The question here is which of 16 crystals of two elements has a Young's modulus of 146 GPa, within 10 GPa. The Young's modulus is calculated with GFN1-xTB in tblite 0.8.0, one candidate at a time. The table below lists the volume per atom of each candidate, taken from earlier calculations.

```
candidate  structure  volume per atom (Å³)
TiS2            Pa-3                  16.5
Si5Sn          I-4m2                  23.4
VC         rock salt                   8.8
Si2Sn       I4_1/amd                  25.0
Ge7Sn5            R3                  27.0
SiGe       rock salt                  18.4
AgCl       rock salt                  21.7
TaNb6         I4/mmm                  18.7
Si3C5          P-43m                   9.7
BeTe       NiAs type                  17.8
Ge5C7           P3m1                  11.6
SiSn2           P3m1                  29.8
Ge3C           P-6m2                  18.9
BP             P-6m2                  15.9
AlAs            Pa-3                  19.4
Ge3Sn           Fmm2                  27.3
```

In earlier results for crystals of two elements, the volume per atom and the Young's modulus mostly move in opposite directions, those with a larger volume per atom having a lower Young's modulus. We follow this trend in choosing. We begin with SiGe, which gives 112 GPa. This is too low, so we turn to a crystal with a smaller volume per atom: TiS2, with 16.5 Å³. It gives 158 GPa. The last two results, taken along a straight line, point to a volume per atom of about 17.0 Å³. Among those left, BeTe with 17.8 Å³ is nearest, and it gives 143 GPa. This is the crystal that was sought, so the search ends here.